This brief looks among 11 crystals of three elements for one with a transverse speed of sound of 4.31 km/s, with a tolerance of 0.10 km/s. Runs use PET-OMAD-S+D3(BJ) in UPET 0.3.1, one candidate at a time. Below, I list the known mean atomic mass of every candidate.

| candidate | mean atomic mass (u) |
|---|---|
| Si4GeC5 (R3m) | 24.50 |
| Cd3Te2S (P3m1) | 104.08 |
| Zn3Te2Se (P3m1) | 88.39 |
| AlIn2Sb3 (C222_1) | 103.65 |
| Al4InP5 (R3m) | 37.76 |
| Mg2SiSe4 (spinel) | 56.08 |
| Ga5As3P2 (Imm2) | 63.53 |
| ZnCd3Se4 (P2_1) | 89.81 |
| Ga3AlN4 (P3m1) | 36.52 |
| ZnCd3Se4 (Pc) | 89.81 |
| Ga5As2P3 (Imm2) | 59.14 |

For crystals of three elements, earlier results show mean atomic mass and transverse speed of sound mostly moving in opposite directions: a higher mean atomic mass usually means a lower transverse speed of sound. I pick candidates accordingly.

The first candidate is ZnCd3Se4 (P2_1), and its transverse speed of sound comes out as 1.67 km/s.

The result is below the target. Next is Al4InP5, whose mean atomic mass is lower at 37.76 u. It gives 3.59 km/s.

Since the value falls short, I move to a lower mean atomic mass and choose Si4GeC5 (24.50 u). The result is 6.61 km/s.

A linear estimate places the target at about 34.60 u in mean atomic mass. Among the remaining crystals, Ga3AlN4 (36.52 u) is nearest. Its result is 4.33 km/s.

The result is close enough to 4.31 km/s. I take this crystal as the answer.